**Finding a given volume per atom among crystals of two elements**

The target is a volume per atom of 24.5 Å³, within 1.0 Å³. The candidates are 9 crystals of two elements. They are calculated one after the other with PBE in VASP 6.6.1.

For guidance, here is the known mean atomic mass of each candidate:

```
candidate   structure  mean atomic mass (u)
Si5As3          P-3m1                    46
YSe2         fluorite                    82
GaB         CsCl type                    40
Ba2B              R32                    95
Hf3H       Cu3Au type                   134
Si3C2          I4/mmm                    22
K2Sm               P1                    76
Sr3Rh          I4/mmm                    91
ZrB3       Cu3Au type                    31
```

The choice is guided by earlier results. For crystals of two elements, a higher mean atomic mass mostly means a larger volume per atom.

For the first candidate, GaB, the volume per atom is 12.2 Å³. The result is below the target, so we pick a crystal with a higher mean atomic mass. This is K2Sm, with 76 u. It yields 51.7 Å³. By a linear estimate, the target corresponds to a mean atomic mass of about 51 u. Among those left, Si5As3 (46 u) is closest. The calculation gives 24.5 Å³. This crystal is the one we were looking for. The search ends after three runs.